# Looking through crystals with the cubic Laves structure for a set value of density

Using PBE in the unnamed plane-wave code, we go through 12 crystals with the cubic Laves structure one at a time, looking for a density of 9.213 g/cm³ within 0.300 g/cm³.

The mean atomic mass is already known for every candidate, as listed below.

\begin{tabular}{lr}
\hline
candidate & mean atomic mass (u) \\
\hline
NaZr2 & 68.5 \\
Ca2S & 37.4 \\
Li2Au & 70.3 \\
Zn2Ga & 66.8 \\
CsAg2 & 116.2 \\
Rb2Cd & 94.4 \\
Fe2Ru & 70.9 \\
NbCu2 & 73.3 \\
Sb2Se & 107.5 \\
AgBi2 & 175.3 \\
HfPb2 & 197.6 \\
TlB2 & 75.3 \\
\hline
\end{tabular}

We can use a trend from earlier results. For crystals with the cubic Laves structure, the density is mostly higher where the mean atomic mass is higher.

The first candidate, Ca2S, comes out at 2.008 g/cm³. The value is too low. Going to a higher mean atomic mass, the next candidate is AgBi2 at 175.3 u, giving 9.093 g/cm³. This crystal meets the target, and we stop after two runs.